For Bi2Te3 (R-3m), I look for the share of Bi replaced by Sb at which the density comes to 6.7 g/cm³, within 0.1 g/cm³, using PET-OMat-S+D3(BJ) in UPET 0.3.1. Keep in mind that the setup allows 0, 12.5, 50, 87.5 and 100 % and nothing else.

Starting at 50 %, I get a value of 7.2 g/cm³. Too high so far, and one point does not show which way to move. A second run at 100 % gives 6.5 g/cm³. The linear estimate from the last two runs puts the target at about 86 %. At 87.5 %, the closest setting I can use, the value is 6.7 g/cm³. That result is close enough to 6.7 g/cm³, and the search ends after three runs.